Among 12 crystals that contain sulfur, we look for a band gap of 4.24 eV, within 0.10 eV, by computing one candidate at a time with G0W0@PBEsol in VASP 6.6.1. Before computing these values, we optimize the structures with PBEsol. The following table gives the known mean atomic mass of each candidate.

| candidate | structure | mean atomic mass (u) |
|---|---|---|
| Zn3CdS4 | P-43m | 55 |
| MgS | rock salt | 28 |
| GaBSO2 | Ima2 | 29 |
| BeSO4 | I-4 | 18 |
| MgHgS2 | R3m | 72 |
| Sc2SO2 | P6_3/mmc | 31 |
| KPt2S3 | R-3m | 88 |
| AgGaS2 | I-42d | 60 |
| PbSO3 | P2_1/m | 57 |
| ScTlSeS | P2/m | 90 |
| CdSiCS | P3m1 | 46 |
| Mg3CdS4 | P-43m | 39 |

The choice of candidates follows a trend seen in earlier results for crystals that contain sulfur. In these, a higher mean atomic mass usually comes with a smaller band gap. The first candidate is Sc2SO2, whose band gap comes out at 3.85 eV. This is too low, so we turn to a crystal with a lower mean atomic mass: MgS, with a mean atomic mass of 28 u, gives 4.17 eV. This crystal is therefore the one we look for, and the search ends.